I am searching 11 crystals of space group P4/nmm that contain silicon for a maximum zone-centre phonon frequency without LO shift of 276.07 cm⁻¹, within 5.00 cm⁻¹, calculating one candidate at a time with MACE-MPA-0 in MACE. Here is the bulk modulus of each candidate, as known from earlier work:

| candidate | bulk modulus (GPa) |
|---|---|
| LaCrSi | 54.65 |
| TaSiSb | 177.64 |
| ZrSiS | 144.30 |
| SmZnSi | 75.45 |
| WMoSi4 | 276.70 |
| MoSiAs | 187.24 |
| SmAuSi | 84.18 |
| TiNiSi | 160.88 |
| CaScSi | 45.57 |
| TiPdSi | 129.37 |
| TaSiP | 154.33 |

From what I have seen before for crystals of space group P4/nmm that contain silicon, the bulk modulus and the maximum zone-centre phonon frequency without LO shift tend to rise together. I pick candidates on that basis.

Starting with ZrSiS, I get a maximum zone-centre phonon frequency without LO shift of 330.26 cm⁻¹. Above target. Next candidate: SmZnSi, bulk modulus 75.45 GPa, which is lower. It gives 274.31 cm⁻¹. Close enough to 276.07 cm⁻¹. This is the one.